### Selecting from crystals that contain indium a crystal with a wanted density

Find, among 10 crystals that contain indium, one with a density of 5.5 g/cm³ within 0.1 g/cm³. Each candidate is calculated in turn with PBEsol in the unnamed plane-wave code.

The mean atomic mass of each candidate is already known:

| candidate | mean atomic mass (u) |
|---|---|
| Ga3In5Pt4 (P-43m) | 130.3 |
| AlGa3InP5 (R3m) | 50.6 |
| Al2Ga4In2As5N3 (Pm) | 61.2 |
| AlIn5As3P3 (P3m1) | 76.6 |
| AlGa2In2P5 (I-4m2) | 55.1 |
| GaIn3As2N2 (P-4m2) | 74.0 |
| Sc3InO6 (R3) | 34.6 |
| Ca4In4SbAs3 (R3m) | 80.5 |
| In5As2P2N (R3m) | 80.0 |
| AlInAsN (Pmm2) | 57.7 |

Guide: in earlier results for crystals that contain indium, the density is mostly higher where the mean atomic mass is higher.

First, AlGa2In2P5. Its density comes out as 4.1 g/cm³.

Since the value is too low, GaIn3As2N2 follows, its mean atomic mass being higher at 74.0 u. It yields 6.2 g/cm³.

Linear estimate from the last two results: a mean atomic mass of about 67.7 u. The closest remaining candidate is Al2Ga4In2As5N3, at 61.2 u. It gives 5.4 g/cm³.

The search ends here: this crystal is the one sought, after three runs.